Which of the films with (100) faces meets a target ionisation energy

Among 15 films with (100) faces, one with an ionisation energy of 7.01 eV within 0.10 eV is the goal. We compute the ionisation energy candidate by candidate with HSE06@PBE in GPAW. A prior relaxation with PBEsol supplies the crystal structures for these calculations. The following table reports the band gap of each candidate as known from earlier calculations.

```
candidate       crystal structure                     film  band gap (eV)
Ga2InP3(100)                 Imm2                    7.9 Å            2.0
AlGa2As3(100)                Imm2                   10.1 Å            1.4
Mg4ZnO5(100)                    –  13 Å, Mg at the surface            1.8
NaInTeSe(100)                C2/m                   12.0 Å            2.4
CsHF2(100)                 I4/mcm                   15.3 Å            8.4
Rb2S3(100)                 Cmc2_1                   11.0 Å            2.5
InHO2(100)                 Pmn2_1                    9.9 Å            3.4
SiGe4(100)                   C2/m         17.2 Å, H-capped            1.3
LiBiTeSe(100)              Pmn2_1                    6.7 Å            1.1
GaNO4(100)                    I-4                    6.8 Å            4.5
AlGa2As2P(100)              I-4m2                    5.9 Å            0.9
Ga2O3(100)                   C2/m                    6.0 Å            4.0
Zn2HgSeS2(100)               Imm2                    7.9 Å            2.6
LiGaS2(100)                Pmn2_1                    9.5 Å            3.5
Ba2CaB2O6(100)               C2/m                   12.6 Å            4.5
```

The choice follows a trend from earlier results for films with (100) faces: those with a larger band gap mostly have a higher ionisation energy. The first candidate is LiBiTeSe(100), and its ionisation energy is 5.18 eV. Too low, so we pick a crystal with a larger band gap. The choice is LiGaS2(100), at 3.5 eV, which gives 6.85 eV. A straight line through the last two results puts the target at a band gap of about 3.7 eV. Of the candidates left, Ga2O3(100) comes nearest with 4.0 eV, and it gives 8.40 eV. The search finds no crystal that meets the target. Its rule and the data collected so far limit the band gap of the wanted crystal to the range from 3.5 eV to 4.0 eV, but the list of untried candidates contains none in that range. LiGaS2(100) gives the nearest value, 6.85 eV.